The task is to find, among 9 crystals of space group P-6m2 that contain iridium, a crystal with a mean nearest-neighbour distance of 2.7513 Å, to within 0.0100 Å, calculating one candidate at a time with LDA in VASP.

Here is the mean atomic mass for each candidate, known before we start:

| candidate | mean atomic mass (u) |
|---|---|
| IrRu5 | 116 |
| Cr3Co3Ir2 | 90 |
| PdIrRu2Si2 | 93 |
| Al3Cu3Ir2 | 82 |
| Au2PtIr | 195 |
| Rh3Ir | 125 |
| Ir3Ru7 | 128 |
| LiIr6P4 | 117 |
| Ir3Ru3W2 | 156 |

Earlier results for crystals of space group P-6m2 that contain iridium show that a higher mean atomic mass mostly goes with a larger mean nearest-neighbour distance, and we use that to pick the next candidate.

1. The first candidate is Ir3Ru3W2, with a mean nearest-neighbour distance of 2.6774 Å.
2. Since that is too low, Au2PtIr, with a higher mean atomic mass of 195 u, is next. Result: 2.7523 Å.

So this is the crystal we were looking for.